Our task concerns Rh (fcc). We look for the pressure at which its density is 12.894 g/cm³, within 0.030 g/cm³. The calculations use MEAM and run in LAMMPS. Keep in mind that only a few settings are available. They are 0, 4, 8 and 12 GPa.

First we try 8 GPa. We obtain 12.807 g/cm³.
The current value is too low. Here the physics helps, since pressure raises the density. The next setting is therefore 12 GPa. It gives 12.969 g/cm³.
The settings 8 GPa and 12 GPa are neighbours. The target of 12.894 g/cm³ lies between their results. Neither result is within the tolerance, though. The closer one is 12 GPa, with 12.969 g/cm³. A straight line between the two results reaches the target at about 10.1 GPa.